**Search among films that contain vanadium for a given density of states near the Fermi level**

A density of states near the Fermi level of 1.018 states/eV per atom, with a tolerance of 0.030 states/eV per atom, is to be found among 14 films that contain vanadium. Each candidate is calculated separately with r2SCAN in the unnamed plane-wave code.

The following table lists the previously calculated mean nearest-neighbour distance of each candidate.

| candidate | crystal structure | film | mean nearest-neighbour distance (Å) |
|---|---|---|---|
| HfVN2(11-20) | P-6m2 | 8.8 Å | 2.042 |
| V4Pd5(001) | I4/mmm | 3.7 Å | 2.442 |
| HfVSi4(010) | Amm2 | 5.4 Å | 2.480 |
| TiVSi4(010) | Amm2 | 8.7 Å | 2.446 |
| V2AlC(10-10) | P6_3/mmc | 12.5 Å | 2.162 |
| VCoB2(100) | I-4m2 | 5.9 Å | 1.932 |
| TiVCo2Si2(100) | Pmn2_1 | 5.4 Å | 2.300 |
| VAl3(100) | I4/mmm | 3.8 Å | 2.620 |
| V8Pt(101) | – | 11 Å, V at the surface | 2.469 |
| HfVO4(010) | Cmmm | 13.2 Å | 1.921 |
| VMoN2(10-10) | P-3m1 | 4.8 Å | 2.017 |
| VSn2(010) | Fddd | 7.1 Å | 2.674 |
| Zr3VW2C6(11-20) | – | 9 Å, V at the surface | 2.116 |
| V3GeN(110) | Cmcm | 8.6 Å | 2.031 |

Among films that contain vanadium, mean nearest-neighbour distance and density of states near the Fermi level mostly rise together according to earlier results. This trend was used to pick the next candidate. Starting with HfVN2(11-20), a value of 0.473 states/eV per atom is found. Too low a value is obtained, so the search moves to a larger mean nearest-neighbour distance. V8Pt(101), at 2.469 Å, gives 1.022 states/eV per atom. The result lies within tolerance, so this is the crystal being searched for.